Candidates: 10 crystals with the rutile structure. Target lattice parameter a: 6.84 Å, within 0.07 Å. Method: vdW-DF-C09 in SIESTA, one candidate at a time. Each candidate's mean atomic mass is listed below. No calculation is needed for it.

| candidate | mean atomic mass (u) |
|---|---|
| MgH2 | 9 |
| RuO2 | 44 |
| MnBr2 | 72 |
| SrBr2 | 82 |
| GeSe2 | 77 |
| IrO2 | 75 |
| RhO2 | 45 |
| FeBr2 | 72 |
| SnO2 | 50 |
| GeO2 | 35 |

The choice is guided by earlier results for crystals with the rutile structure. There, a higher mean atomic mass usually means a larger lattice parameter a. The opening candidate, MgH2, yields 4.49 Å. The result is too low. Next is FeBr2, with a higher mean atomic mass (72 u). It gives 6.08 Å. The value lies below the target. A candidate with a higher mean atomic mass is needed. SrBr2, at 82 u, gives 6.85 Å. SrBr2 gives 6.85 Å. This meets the target, after three runs.